### A prescribed lattice parameter c for La3NbO7 (Cmcm) and the share of La replaced by Y required to reach it

The share of La replaced by Y at which the lattice parameter c of La3NbO7 (Cmcm) attains 7.328 Å, to within 0.020 Å, is to be determined. For this purpose, calculations are carried out with LDA using GPAW. The settings open to calculation are restricted to 0, 33.3, 50, 83.3 and 100 %.

The search is begun at 33.3 %, where 7.601 Å is obtained. This exceeds the target, but one run alone does not reveal how the value responds to the setting. A second run at 50 % gives 7.529 Å.

From a straight line through the two most recent results, the target is expected at about 97 %. At 100 %, the closest setting available, 7.338 Å is obtained. The deviation from the target of 7.328 Å is within the tolerance, so the search stops here, after three runs in all.